# Finding a crystal with a target maximum zone-centre phonon frequency without LO shift among crystals of space group P-4m2

We search 13 crystals of space group P-4m2 for a maximum zone-centre phonon frequency without LO shift of 201.89 cm⁻¹, allowing 20.00 cm⁻¹. The maximum zone-centre phonon frequency without LO shift of each candidate is computed separately with PBE+D3(BJ) in VASP.

Earlier calculations give the mean nearest-neighbour distance of each candidate:

```
candidate  mean nearest-neighbour distance (Å)
CuAuBr2                                 2.6997
CdHgI2Br2                               2.7422
GaInP2                                  2.4213
SiGeS4                                  2.1993
Al2AsP                                  2.3920
GaAlN2                                  1.9092
HgICl                                   2.6906
MgCl2                                   2.3516
GaAlSb2                                 2.6603
GaInSb2                                 2.7158
GaAlP2                                  2.3577
LiCuBr2                                 2.4832
GaAlAs2                                 2.4551
```

Among crystals of space group P-4m2, a larger mean nearest-neighbour distance has mostly gone with a lower maximum zone-centre phonon frequency without LO shift in earlier results, and the search uses this as a guide.

The calculation for MgCl2, the first candidate, yields a maximum zone-centre phonon frequency without LO shift of 365.10 cm⁻¹. This is too high, so the next candidate has a larger mean nearest-neighbour distance: GaAlSb2, with 2.6603 Å. It gives 328.85 cm⁻¹. The result exceeds the target. We move to a larger mean nearest-neighbour distance and take CdHgI2Br2 (2.7422 Å), which yields 167.89 cm⁻¹. Linear estimate from the last two results: a mean nearest-neighbour distance of about 2.7249 Å. The nearest remaining candidate, GaInSb2 at 2.7158 Å, gives 201.98 cm⁻¹. The result is close enough to 201.89 cm⁻¹, and this crystal completes the search.